Which pressure gives GeSn (zinc blende) a density of 5.660 g/cm³, within 0.020 g/cm³? We address this with PBEsol calculations in VASP 6.6.1. Calculations are available only at 0, 1, 2 and 4 GPa.

The first run, at 0 GPa, gives 5.564 g/cm³. The current result is too low. It is known that pressure raises the density. This points to 1 GPa, which yields 5.666 g/cm³. With this result inside the tolerance, the search stops.